### Finding the pressure that gives H4SeCN2 (P2_12_12) a chosen minimum direct gap

Using r2SCAN+D3(BJ) in GPAW 26.7.0, we look for the pressure that brings the minimum direct gap of H4SeCN2 (P2_12_12) to 3.240 eV, within 0.020 eV. Structures were not relaxed in these runs but taken from a prior relaxation with HSE06+D3. The runs are restricted to 0, 1, 2 and 3 GPa. No other settings can be used.

The search begins with a run at 0 GPa, giving 3.606 eV. With the first run at the end of the available range and its result too high, the search can only move one way. Next is 2 GPa, which gives 3.234 eV. The result lies within the tolerance, which ends the search after two runs. If we interpolate between the runs, exactly 3.240 eV corresponds to about 1.97 GPa.